The aim was a maximum atomic spin moment of 2.39 μB for Fe3Ni (C2/m), with a tolerance of 0.01 μB, reached by varying the biaxial strain in the (001) plane. All runs were done in Quantum ESPRESSO 7.5 at the PBEsol level. Runs were available for -1.6, -0.8, 0, +0.8 and +1.6 %, and only for these.

At 0 %, the starting point, the result was 2.56 μB.
The first value exceeded the target, and a second run at +0.8 % was needed to find the direction. It gave 2.61 μB.
Since the last change went in the wrong direction, the search turned to −1.6 %. The result was 2.39 μB.
With this the target of 2.39 μB was met within the tolerance, and the search stopped.